Volume per atom of LaCl3 (P6_3/m) as a function of biaxial strain in the (0001) plane

Target: a volume per atom of 26.71 Å³ for LaCl3 (P6_3/m), within 0.04 Å³. Setting varied: biaxial strain in the (0001) plane. Method: PBE in CP2K. Only the settings -2.4, -1.6, -0.8 and 0 % can be used here, so any value in between has to be judged from these runs.

A first calculation at -0.8 % returns 27.19 Å³. The current value is too high, and stretching a crystal usually gives it more volume. This points to -1.6 % as the next setting. The run gives 26.95 Å³.

A linear estimate from the last two runs puts the target near -2.40 %. We run at -2.4 %, the closest available setting, and get 26.70 Å³. That meets the target within the tolerance, which ends the search after three runs.